The task is to find the share of O replaced by F at which Ta3VO10 (Pm) has a lattice parameter a of 3.83 Å, to within 0.01 Å. The calculations use MACE-MPA-0 in MACE 0.3.16. The available settings are 0, 2.5, 5 and 10 %, and no others can be used for a run.

At 0 %, the starting point, the result is 3.90 Å. The first run used a setting at one end of the range, and its value came out too high. That leaves only settings on one side, so the next run uses 2.5 %, which gives 3.88 Å. Drawing a straight line through the last two points, we expect the target at about 8.7 %. At 10 %, the nearest setting we can use, the result is 3.83 Å. Since this lies within the tolerance, we stop here.

For reference, all of these runs are collected here in the order they were carried out.

```
share replaced (%),a (Å)
0,3.90
2.5,3.88
10,3.83
```